### Searching among crystals of space group P4mm for a given elastic constant C44

Among 12 crystals of space group P4mm, we look for one whose elastic constant C44 is 90 GPa, to within 7 GPa. Each candidate is calculated in turn with PET-MAD-S 1.6, using UPET 0.3.1.

Earlier calculations give the volume per atom of every candidate. These values are collected in the following table.

| candidate | volume per atom (Å³) |
|---|---|
| Cu2PtRh | 13.12 |
| Zr2Ge2PCl | 18.36 |
| Ca4ZnBi | 32.10 |
| W2Si3Ge | 13.76 |
| RbTi2PC | 23.14 |
| Cs2Na2PBr | 35.15 |
| TiTaZnPt | 15.94 |
| ZnIrRuSn | 14.96 |
| Ta2NbRu4W | 15.56 |
| ScAl2GaN4 | 9.38 |
| YSc2InN4 | 12.58 |
| TiAlRhRu | 14.00 |

Within crystals of space group P4mm, earlier results show a larger volume per atom mostly paired with a lower elastic constant C44, and this is what guides the choice here.

The search starts with Cu2PtRh. Its elastic constant C44 is 112 GPa. Since the value is too high, the next candidate is TiTaZnPt, with a larger volume per atom of 15.94 Å³. Its result is 46 GPa. A linear estimate from the last two results places the target near a volume per atom of 14.06 Å³. The closest candidate left is TiAlRhRu, with 14.00 Å³. It yields 85 GPa. Its result lies within the tolerance of the target, so this is the crystal sought, found after three runs.